### Selecting from crystals that contain oxygen by mean nearest-neighbour distance

vdW-DF calculations in SIESTA, one candidate at a time, are used to find which of 12 crystals that contain oxygen reaches a mean nearest-neighbour distance of 2.106 Å within 0.010 Å.

Already known for all candidates is the mean atomic mass, shown below.

```
candidate	mean atomic mass (u)
TaWO5 (Amm2)	63.5
SiGeSnO6 (P1)	35.0
Li8Ge2SO7 (Pm)	19.2
Zr2HfSnO8 (P-42m)	50.6
Ba2HfTiO6 (Fm-3m)	59.7
Ba2ZrTiO6 (P4/mmm)	51.0
ZrHfTi2O8 (C222)	41.1
LiV2O4 (P2_1/m)	24.7
KTaO3 (cubic perovskite)	53.6
ReO2 (rutile)	72.7
Li2TaNbO6 (R-3)	38.4
CuScO2 (P6_3/mmc)	35.1
```

Guided by earlier results, in which crystals that contain oxygen with a higher mean atomic mass mostly show a larger mean nearest-neighbour distance, the search proceeds accordingly. For KTaO3, the first candidate, the mean nearest-neighbour distance is 2.192 Å. Too high. A lower mean atomic mass is needed, so ZrHfTi2O8 (mean atomic mass 41.1 u) is calculated, giving 2.017 Å. From a straight line through the last two points, the target lies at a mean atomic mass near 47.5 u. We calculate Zr2HfSnO8 (50.6 u) and obtain 2.104 Å. This is the crystal sought, found after three runs.